**Screening crystals of space group P-43m for a specified bulk modulus**

Among 10 crystals of space group P-43m, a crystal is sought with a bulk modulus of 61.81 GPa, within a tolerance of 3.00 GPa. The bulk modulus of each candidate is calculated in turn with LDA, using GPAW 26.7.0. The table below lists the volume per atom of each candidate, taken from earlier calculations.

```json
[
  {"candidate": "CdHg3Te4", "volume per atom (Å³)": 33.1},
  {"candidate": "Cd3HgTe4", "volume per atom (Å³)": 32.7},
  {"candidate": "Si4Ge3C", "volume per atom (Å³)": 17.7},
  {"candidate": "Sn3As4", "volume per atom (Å³)": 26.2},
  {"candidate": "TiSi3Ge4", "volume per atom (Å³)": 21.8},
  {"candidate": "Hg4Se3S", "volume per atom (Å³)": 27.1},
  {"candidate": "Ge5C3", "volume per atom (Å³)": 14.1},
  {"candidate": "YSc3Pt4Sb4", "volume per atom (Å³)": 20.9},
  {"candidate": "TaSi3Ge4", "volume per atom (Å³)": 22.0},
  {"candidate": "Hg4TeS3", "volume per atom (Å³)": 26.7}
]
```

For crystals of space group P-43m, earlier results suggest that a larger volume per atom usually accompanies a lower bulk modulus, and the candidates are chosen with this in mind.

The first calculation, for TaSi3Ge4, gives a bulk modulus of 81.77 GPa.

Being too high, this value points to a crystal with a larger volume per atom. Hg4TeS3, with 26.7 Å³, is calculated next and gives 60.75 GPa.

The result matches the target of 61.81 GPa, so this crystal is the one sought.